Among 16 crystals of space group Ima2, a crystal is sought with a minimum direct gap of 3.91 eV, within a tolerance of 0.10 eV. The minimum direct gap of each candidate is calculated in turn with PBE, using VASP 6.6.1.

The mean nearest-neighbour distance of each candidate is known from earlier calculations and is listed below.

| candidate | mean nearest-neighbour distance (Å) |
|---|---|
| BaNa2Si4 | 2.71 |
| In2Pb2O5 | 2.19 |
| Sn2SeS3 | 2.62 |
| K2Zn3P2Br2 | 2.61 |
| MgSnTeSe | 2.79 |
| GeSnN2 | 1.97 |
| In2TeO | 2.43 |
| Cs2BaSi4 | 2.89 |
| Ba2ZnBiAs | 2.97 |
| SiO2 | 1.62 |
| CdZnS2 | 2.41 |
| Sr2In2O5 | 2.19 |
| BaCeNCl3 | 2.68 |
| KNaGeAs2 | 2.79 |
| SnSiO4 | 1.73 |
| SiGeO4 | 1.66 |

In earlier results for crystals of space group Ima2, the mean nearest-neighbour distance and the minimum direct gap mostly move in opposite directions, those with a larger mean nearest-neighbour distance having a smaller minimum direct gap. This serves as a guide to the choice.

For KNaGeAs2, the first candidate, the calculation yields 0.74 eV. The result lies below the target. A candidate with a smaller mean nearest-neighbour distance is therefore selected, namely SnSiO4, at 1.73 Å, and its calculation yields 2.36 eV. This result is too low, so a crystal with a smaller mean nearest-neighbour distance is taken next: SiO2, with a mean nearest-neighbour distance of 1.62 Å. It gives 5.85 eV. The last two results, joined by a straight line, point to a mean nearest-neighbour distance of about 1.68 Å. This is best matched among the remaining candidates by SiGeO4 (1.66 Å), for which the value is 3.92 eV. With this value, the crystal meets the target of 3.91 eV and the search is complete after four runs.